The question here is which of 9 crystals of four elements has an effective electron mass of 0.255 mₑ, within 0.010 mₑ. The effective electron mass is calculated with PBE+D3(BJ) in Quantum ESPRESSO, one candidate at a time. These values were computed on structures that had already been relaxed with PBEsol. We already have the band gap of each candidate from earlier calculations. I have listed them here:

```
candidate           band gap (eV)
AlGa4In2P7 (Imm2)           1.368
Al6BiSbAs4 (C222)           0.907
Cs2NaGaCl6 (R-3m)           3.327
Al2GaInO6 (R3)              3.280
MgCd3Se2S2 (P3m1)           0.947
LuAlGa2O6 (Cm)              2.965
Mg3Hg3Se4S2 (Cm)            0.456
AlGaSbAs (R3m)              0.414
RbK3Na4Te4 (P-43m)          2.079
```

Among crystals of four elements, a larger band gap has mostly gone with a larger effective electron mass in earlier results. That helped decide which candidate to try.

The first calculation, for AlGaSbAs, gave 0.083 mₑ. That is too low, so the next candidate has a larger band gap: AlGa4In2P7, with 1.368 eV. It gave 0.243 mₑ. The value is too low, so the next choice was RbK3Na4Te4, whose band gap is larger at 2.079 eV. It came out at 0.260 mₑ. Since that is close enough to 0.255 mₑ, this crystal is the one the search was meant to find, and the search ends after three runs.